Among 9 films with (010) faces, we look for a work function of 4.32 eV with a tolerance of 0.03 eV. The work function of each candidate is calculated with LDA in SIESTA 5.4.2, one at a time.

Each candidate's mean nearest-neighbour distance is known from earlier calculations. The values are:

```
candidate      crystal structure                     film  mean nearest-neighbour distance (Å)
Hf4ZnSn(010)                C2/m                    5.4 Å                                 2.86
TaNbMo2(010)                   –   9 Å, Nb at the surface                                 2.70
PdSi(010)                   Pnma                    6.9 Å                                 2.37
Ga(010)                     Cmce                    7.6 Å                                 2.59
TiNbMo2(010)                Imm2                    8.8 Å                                 2.61
InSe(010)                   Pnnm                   11.1 Å                                 2.74
V2Cr3Mo5(010)                  –   11 Å, V at the surface                                 2.54
NiPtGe2(010)              P2_1/m                    3.6 Å                                 2.40
FeCo(010)                      –  12 Å, Fe at the surface                                 2.37
```

Earlier results for films with (010) faces show that those with a larger mean nearest-neighbour distance mostly have a smaller work function. This rule guides the choice of the next candidate.

1. The first calculation is for PdSi(010) and gives 4.79 eV.
2. To lower the result, we choose a larger mean nearest-neighbour distance. The candidate V2Cr3Mo5(010) (2.54 Å) gives 4.51 eV.
3. From the last two results, a straight line points to a mean nearest-neighbour distance near 2.66 Å. TaNbMo2(010) is nearest among those left, with 2.70 Å, and gives 4.31 eV.

No further crystals need to be checked, because this result is within the tolerance. This crystal is the one that was looked for.